We calculate the density of 10 crystals that contain nitrogen one after another, with PBEsol in VASP 6.6.1, until one lands within 0.100 g/cm³ of 5.258 g/cm³.

For every candidate, the mean atomic mass is known in advance:

| candidate | structure | mean atomic mass (u) |
|---|---|---|
| Si3N4 | P6_3/m | 20.04 |
| W2N3 | P6_3/mmc | 81.94 |
| Ge3N4 | P6_3/m | 39.13 |
| CsN | P4/mmm | 73.46 |
| GaIn3N4 | Cm | 58.78 |
| Ga3AlN4 | Cmc2_1 | 36.52 |
| H7C2SN | Cc | 7.01 |
| Ga3AlN4 | P-43m | 36.52 |
| AlN | P1 | 20.49 |
| RhB2N3 | P-3m1 | 27.76 |

Earlier results on crystals that contain nitrogen guide the selection. Where the mean atomic mass is higher, the density is mostly higher as well.

The first calculation treats H7C2SN and yields 1.231 g/cm³. The value is too low. Next comes Ge3N4, with a higher mean atomic mass of 39.13 u, and it gives 5.261 g/cm³. This crystal meets the target of 5.258 g/cm³. The search ends after two runs.